Among 16 crystals that contain caesium, we look for one whose effective hole mass is 2.66 mₑ, to within 0.10 mₑ. Each candidate is calculated in turn with r2SCAN, using VASP.

Earlier calculations give the band gap of every candidate. These values are collected in the following table.

| candidate | structure | band gap (eV) |
|---|---|---|
| Cs2KSbI6 | Fm-3m | 2.61 |
| CsAlS2 | C2/c | 4.10 |
| Cs4Au6S5 | P31m | 2.57 |
| Cs2NaBiBr6 | Fm-3m | 3.49 |
| Cs4Pb4I9Br3 | Pm | 2.82 |
| CsRbGe2Br6 | Pm | 3.55 |
| CsSrH3 | cubic perovskite | 3.25 |
| Cs2GeH6 | Fm-3m | 1.95 |
| Cs2CdPbBr3Cl3 | Pmmm | 1.52 |
| CsK3Ti2Ag4Te8 | Amm2 | 1.07 |
| CsYHgSe3 | Cmcm | 1.84 |
| CsRb3Pb4Br12 | Im-3m | 2.03 |
| Cs3KAu4 | Im-3m | 0.59 |
| CsSb | P2_1/c | 0.79 |
| Cs2AgBiI2Br4 | I4/mmm | 1.32 |
| Cs3KTi2Ag4Te8 | Amm2 | 1.14 |

In earlier results for crystals that contain caesium, the crystals whose band gap is larger mostly have an effective hole mass that is larger. This trend guides the choice. The first candidate is Cs2KSbI6, whose effective hole mass comes out as 3.53 mₑ. Since the value is too high, the next candidate is Cs2GeH6, with a smaller band gap of 1.95 eV. Its result is 1.56 mₑ. A straight line through the last two results puts the target at a band gap of about 2.32 eV. Of the remaining candidates, Cs4Au6S5 comes nearest, at 2.57 eV, and it gives 2.65 mₑ. The result meets the target of 2.66 mₑ within the tolerance, and this crystal is the one sought.